A crystal with the wanted density of states near the Fermi level among crystals of space group Pm that contain antimony

To find which of 9 crystals of space group Pm that contain antimony reaches a density of states near the Fermi level of 0.46 states/eV per atom (within 0.02 states/eV per atom), I calculated candidates one after the other using PBE in CP2K.

For guidance I had the mean atomic mass of all candidates already, as in this table.

```
candidate,mean atomic mass (u)
In3Ag3PbSb,124.63
Hf2Ta3MnSb2,149.79
GaIn3Ag3Sb,107.44
In3Ag3BiSb,124.85
Cd3Pt3SnSb,145.37
AlGaSbN,58.12
ZrHf2Ta3Sb2,154.32
Zr4Al2SbP,71.45
In3Ag3SnSb,113.57
```

To choose, I relied on what earlier results show for crystals of space group Pm that contain antimony: where the mean atomic mass is higher, the density of states near the Fermi level is mostly higher too.

The first candidate was Hf2Ta3MnSb2, and its density of states near the Fermi level came out as 0.76 states/eV per atom.

Since the result was too high, I moved to a crystal with a lower mean atomic mass, In3Ag3SnSb (113.57 u), and got 0.38 states/eV per atom.

Drawing a straight line through the last two points suggests a mean atomic mass of roughly 121.20 u. The closest remaining candidate is In3Ag3PbSb, at 124.63 u, which gave 0.39 states/eV per atom.

Too low, so I picked In3Ag3BiSb, whose mean atomic mass of 124.85 u is higher. Its result was 0.45 states/eV per atom.

Since this is within the tolerance, this crystal is the answer, found after four runs.